**Biaxial strain in the (110) plane needed for a given density in ZrHf2NbO8 (P-4m2)**

Which biaxial strain in the (110) plane gives ZrHf2NbO8 (P-4m2) a density of 8.717 g/cm³, within 0.010 g/cm³? Runs with PET-OMAD-S in UPET 0.3.1 settle it. The search is limited to -1, -0.5, 0, +0.5 and +1 %, as runs at other settings are not possible.

First run: 0 %, result 8.588 g/cm³. −1 % comes next, because stretching a crystal usually lowers its density and the value so far is too low. It gives 8.718 g/cm³. The result lies within the tolerance, so no further run is needed.